Using PBE in VASP, the biaxial strain in its plane was adjusted from run to run to bring the film height of ZnPbTe2 (single layer) to 5.245 Å, within 0.006 Å. The available settings are limited to -0.5, 0, +0.5 and +1 %.

The first run, at 0 %, gives 5.261 Å.
Being too high, the first result leaves the direction open. A second run at −0.5 % returns 5.288 Å.
The last two runs, joined by a straight line, point to about +0.30 %. Taking the nearest available setting, +0.5 %, gives 5.231 Å.
Neither 0 % nor +0.5 % gives a result within the tolerance, although 5.245 Å lies between them. Of the two, +0.5 % is nearer, with 5.231 Å. A linear estimate between the two results puts the target at about +0.27 %.